In this exercise, the biaxial strain in its plane is varied until the mean nearest-neighbour distance of HfTaSe3S (single layer) lies within 0.0010 Å of 2.5492 Å. The mean nearest-neighbour distance is calculated with PET-MAD-S 1.6 in UPET. For this exercise, the available settings are limited to -1.6, -0.8, 0, +0.8 and +1.6 %.

The first run, at 0 %, gives 2.5548 Å. So far the result is too high, and it is known that stretching a crystal usually moves its atoms apart. The search therefore continues with -1.6 % and obtains 2.5449 Å.

Drawing a straight line through the last two results gives an estimate of about -0.91 %. We run at -0.8 %, the nearest available setting, and get 2.5497 Å. That is close enough to 2.5492 Å to lie within the tolerance, so the search stops after three runs.